### A target electron affinity among films that contain silver

Calculations with PBEsol, run in VASP 6.6.1, are used here to find which of 11 films that contain silver has an electron affinity of 4.57 eV, within a tolerance of 0.07 eV, testing one candidate at a time. The table below gives the band gap for each candidate, taken from earlier calculations.

| candidate | crystal structure | film | band gap (eV) |
|---|---|---|---|
| KAgTe(100) | P4/nmm | 14.2 Å | 0.844 |
| AgAuTe(100) | Cmcm | 6.6 Å | 0.768 |
| Ag2GeS3(100) | Cmc2_1 | 11.7 Å | 1.072 |
| Li3AgPCl(11-20) | R3m | 10.6 Å | 1.500 |
| Ag2Se(100) | Cmcm | 6.9 Å | 1.125 |
| YAgTe2(100) | P-42_1m | 10.4 Å | 0.535 |
| Ag2Te(010) | P2_1/c | 4.4 Å | 0.258 |
| NaAgBrCl(11-20) | R3m | 8.1 Å | 2.341 |
| Ag2O(111) | Pn-3m | 8.2 Å | 0.558 |
| Zn2AgBO4(100) | I-42m | 9.5 Å | 0.695 |
| GaAgTeSe(010) | Cc | 12.9 Å | 1.085 |

In earlier results for films that contain silver, the band gap and the electron affinity have mostly moved in opposite directions, so that a larger band gap meant a smaller electron affinity. The search follows this trend. The first candidate is Li3AgPCl(11-20), whose electron affinity comes out at 2.93 eV. The last result lies below the target, which calls for a smaller band gap. The candidate YAgTe2(100), at 0.535 eV, yields 4.66 eV. Joining the last two results with a straight line points to a band gap near 0.585 eV. The closest remaining candidate is Ag2O(111), at 0.558 eV, which yields 4.58 eV. That result lies within the tolerance, which makes this crystal the one being sought. The search ends after three runs.